Screening crystals of space group Cc for a target band gap

The task in this entry is to find, among 9 crystals of space group Cc, one whose band gap is 0.62 eV within 0.08 eV. Each candidate is calculated separately with PBE in the unnamed code.

For each candidate, the table gives its mean nearest-neighbour distance from earlier calculations.

| candidate | mean nearest-neighbour distance (Å) |
|---|---|
| Ge2SnN4 | 1.885 |
| Au2BiSbSe4 | 2.544 |
| Au2BiSbTe4 | 2.789 |
| Lu4NbInO10 | 2.025 |
| Au2BiSbS4 | 2.395 |
| Ge3Sn3N8 | 1.909 |
| Ga2Te3 | 2.632 |
| Hf3RuN2 | 2.170 |
| ScBS2O | 1.709 |

I choose candidates with the help of earlier results for crystals of space group Cc: in these, the mean nearest-neighbour distance and the band gap mostly move in opposite directions, so a larger mean nearest-neighbour distance points to a smaller band gap.

For Au2BiSbS4, the first candidate, the result is 1.27 eV. Since the result lies above the target, I choose a candidate with a larger mean nearest-neighbour distance. It is Ga2Te3 (2.632 Å), and the result is 0.60 eV. This crystal fits 0.62 eV, and it ends the search after two runs.